Among 10 crystals of three elements, we search for one whose band gap is 2.055 eV within 0.200 eV. The candidates are calculated one by one with PBEsol+U, using FLEUR MaX-R8.1. The crystal structures had been relaxed with PBE before these calculations. Each candidate's mean atomic mass is already available and is shown in the table.

| candidate | structure | mean atomic mass (u) |
|---|---|---|
| TaVO4 | R-3m | 49.31 |
| K3Mn2Cl7 | I4/mmm | 39.61 |
| CrAgS2 | R3m | 56.00 |
| AgSbS2 | R3m | 73.44 |
| RbNiF3 | cubic perovskite | 40.23 |
| KMnF3 | cubic perovskite | 30.21 |
| K3Cd2Cl7 | I4/mmm | 49.19 |
| RbMnF3 | cubic perovskite | 39.48 |
| LuTaO4 | R-3m | 69.99 |
| KNiF3 | cubic perovskite | 30.96 |

In crystals of three elements, as earlier results show, the band gap mostly decreases as the mean atomic mass becomes higher. This served as our guide in the search. The first candidate is K3Cd2Cl7, and its band gap comes out as 2.357 eV. Since the value is too high, the next choice is TaVO4, with a higher mean atomic mass of 49.31 u. Its result is 1.974 eV. The result for TaVO4 is 1.974 eV, close enough to 2.055 eV. That ends the search after two runs.